**Films with (11-20) faces that contain tellurium: matching a target work function**

Which of 15 films with (11-20) faces that contain tellurium has a work function of 4.43 eV, within 0.03 eV? Each candidate is calculated in turn. The calculations use PBEsol in Quantum ESPRESSO.

Earlier calculations give the mean nearest-neighbour distance of each candidate. The table lists them.

| candidate | crystal structure | film | mean nearest-neighbour distance (Å) |
|---|---|---|---|
| FeTe(11-20) | NiAs type | 8.0 Å | 2.528 |
| PtTeSe(11-20) | P3m1 | 7.8 Å | 2.512 |
| Cr2SbTe(11-20) | P-6m2 | 6.0 Å | 2.658 |
| MnNiTe2(11-20) | R-3m | 7.6 Å | 2.583 |
| Hf5Te2Se3(11-20) | – | 9 Å, Te at the surface | 2.698 |
| Pb5Te2S3(11-20) | R-3m | 6.5 Å | 2.842 |
| CrTe(11-20) | NiAs type | 4.0 Å | 2.712 |
| PtTeS(11-20) | P3m1 | 7.7 Å | 2.431 |
| NiPtTe2(11-20) | R3m | 7.8 Å | 2.515 |
| SnPb2Te2Se(11-20) | P-3m1 | 6.6 Å | 3.013 |
| MnTe(11-20) | wurtzite | 8.9 Å | 2.670 |
| CrPtTe2(11-20) | P-3m1 | 6.2 Å | 2.670 |
| PdPtTe2(11-20) | R3m | 8.0 Å | 2.604 |
| Pb2TeS(11-20) | R-3m | 6.5 Å | 2.944 |
| SnPb4Te3S2(11-20) | R-3m | 6.6 Å | 2.871 |

Earlier results cover films with (11-20) faces that contain tellurium. In them, a smaller work function usually accompanies a larger mean nearest-neighbour distance. That trend guides which candidate comes next.

The first candidate is PdPtTe2(11-20). Its work function comes out at 4.87 eV. Too high. The next pick is Pb5Te2S3(11-20), whose mean nearest-neighbour distance is larger, at 2.842 Å. The result is 4.32 eV. The result is too low. Next comes CrTe(11-20), with a smaller mean nearest-neighbour distance of 2.712 Å. Its value is 4.23 eV. Against the rule of thumb, CrTe(11-20) moved the value away from the target. The mean nearest-neighbour distance does not settle everything. The search carries on. Since the result is too low, Cr2SbTe(11-20) is chosen next for its smaller mean nearest-neighbour distance of 2.658 Å. It yields 4.42 eV. This is the crystal sought. The search is complete.